# Identification of a crystal with the required mean nearest-neighbour distance among crystals that contain oxygen

From 15 crystals that contain oxygen, a crystal with a mean nearest-neighbour distance of 1.637 Å, within 0.040 Å, is to be found. Candidates are calculated singly with HSE06+D3(BJ) in the unnamed plane-wave code.

Each candidate is listed below together with its known mean atomic mass.

```
candidate	structure	mean atomic mass (u)
CuO	P3_221	39.77
NiO2	CdI2 type	30.23
CdHg3O4	Pm	97.27
SeO2	Aea2	36.99
PH13C16O2	P-1	8.38
HgO	P3_221	108.29
V2O5	P-1	25.98
ZrO2	R-3m	41.07
AlGaO3	Cmc2_1	28.94
H2C6S2I2O	P-1	31.38
NiO2	P6_3mc	30.23
H3C4O	P2_1/c	8.38
Nb2SO3	Pm	44.31
H5C9SClO	P-1	11.57
HfTiO6	Pm	40.29
```

Earlier results for crystals that contain oxygen show that those with a higher mean atomic mass mostly have a larger mean nearest-neighbour distance. This is used to guide the choice of candidates. The search starts with NiO2 (P6_3mc), for which 1.840 Å is obtained. Since the value is too high, PH13C16O2 is calculated next for its lower mean atomic mass of 8.38 u. The result is 1.183 Å. A linear estimate from the last two results places the target near a mean atomic mass of 23.48 u. The closest remaining candidate, V2O5 at 25.98 u, yields 1.645 Å. The search among the crystals ends here, since this one fulfils the condition.